There are 13 films with (010) faces to choose from. We want one whose ionisation energy is 4.5 eV, to within 0.1 eV. The ionisation energy is calculated for each candidate in turn, with VASP 6.6.1 at the LAK level. The geometries come from an earlier relaxation with PBEsol. We already have band gaps for all candidates from earlier calculations. They are listed below.

```
candidate       crystal structure                     film  band gap (eV)
SiGeO4(010)                  Cmmm                   12.3 Å           2.98
Ga2Se3(010)                    Cc                   17.5 Å           1.84
Al2GaInP4(010)                 Cm                    3.9 Å           2.51
Ir2Se3(010)                  Pbcn                   12.6 Å           0.23
ScAlInN3(010)                Imm2                    8.9 Å           2.09
ZnGeN2(010)                Pna2_1                    6.4 Å           2.05
Si5Sn(010)                   Imm2         17.8 Å, H-capped           1.03
Al2GaSbP2(010)                  –  12 Å, Sb at the surface           0.52
Al2GaP3(010)                    –   12 Å, P at the surface           1.91
Nb2O5(010)                   Pmmn                   19.3 Å           1.57
AlGa2N3(010)                 Immm                    8.3 Å           1.70
SrCl2(010)                      –  13 Å, Cl at the surface           5.60
GeSnO4(010)                  Cmmm                    6.6 Å           1.96
```

In earlier results for films with (010) faces, candidates whose band gap is larger mostly have an ionisation energy that is higher. We rely on this when choosing.

1. The first candidate is SrCl2(010). Its ionisation energy comes out as 8.0 eV.
2. Since the value is too high, we look for a smaller band gap. ScAlInN3(010) has 2.09 eV. It gives 4.5 eV.

The result is close enough to the target. So this crystal is the one we wanted.